Setting the volume per atom of Co2PdPtO4 (C2/m) through adjustment of the biaxial strain in the (010) plane

The question addressed here is which biaxial strain in the (010) plane gives Co2PdPtO4 (C2/m) a volume per atom of 9.900 Å³, to within 0.020 Å³. Runs are carried out with LDA in Quantum ESPRESSO 7.5. Only the settings -2, -1, 0, +1 and +2 % are available for these runs.

The search begins at -1 %, where the value is 9.692 Å³.

The value so far is too low. Since stretching a crystal usually gives it more volume, the next setting lies on the side this indicates, and +1 % gives 9.911 Å³. This is within tolerance of the target, so the search ends here.